### Screening crystals that contain indium for a given formation energy

Using MACE-MPA-0+D3(BJ) in MACE 0.3.16, we calculate the formation energy of 13 crystals that contain indium one by one until a value of -2.28 eV/atom, within 0.08 eV/atom, is found.

For each candidate, the volume per atom from earlier calculations is given below.

| candidate | volume per atom (Å³) |
|---|---|
| AlGaIn2O6 (P-3m1) | 11.422 |
| Al2GaInS6 (R3) | 18.384 |
| InCu7O4 (P2/m) | 13.528 |
| In6TeSe2S3 (Cm) | 29.478 |
| Y2GaInN4 (R3m) | 12.776 |
| InAuI4 (C2/m) | 34.489 |
| Ba3In2O6 (I4/mmm) | 17.707 |
| InAlSb2 (F-43m) | 31.645 |
| ScAlIn2N4 (P-42m) | 13.832 |
| Al2InSbAs2 (Imm2) | 26.129 |
| Y2Sc3InN6 (Cm) | 12.512 |
| Zn2Al2GaInO8 (C2/m) | 10.701 |
| GaIn3O6 (R3) | 12.114 |

Earlier results for crystals that contain indium show that those with a larger volume per atom mostly have a higher formation energy. This guides the choice of candidates.

The calculation begins with GaIn3O6 and yields -1.85 eV/atom.

The value is too high. We therefore turn to Zn2Al2GaInO8, whose volume per atom is smaller at 10.701 Å³, and obtain -2.30 eV/atom.

This matches the target of -2.28 eV/atom, so the search ends with this crystal.